Finding a crystal with a set minimum direct gap among crystals that contain aluminium

The task is to find, among 10 crystals that contain aluminium, a crystal whose minimum direct gap is 0.577 eV to within 0.090 eV. Each candidate is calculated separately using GPAW with LDA. Before these calculations, the structures had been relaxed with PBEsol.

The following table lists the known mean atomic mass for each candidate.

```
candidate    structure  mean atomic mass (u)
Al3Ga2InN6        P3m1                    35
Al5InSb2As4       Pmm2                    66
AlP           wurtzite                    29
AlIn5As2P4          Cm                    73
Al3BiAs2          Imm2                    73
SrHfAl2O6         Imm2                    42
Sc2AlGaSe6          R3                    66
YAl2InN4          P3m1                    39
Al2AsP          Pmn2_1                    40
AlGa3O6             Cm                    33
```

Among crystals that contain aluminium, earlier results show that a higher mean atomic mass mostly goes with a smaller minimum direct gap. I let this guide which candidate to try.

1. I started with AlGa3O6. Its minimum direct gap comes out as 2.711 eV.
2. The value is above the target. I therefore chose Al5InSb2As4, with its higher mean atomic mass of 66 u, and got 0.536 eV.

This crystal is the one that matches the target of 0.577 eV, so the search is complete.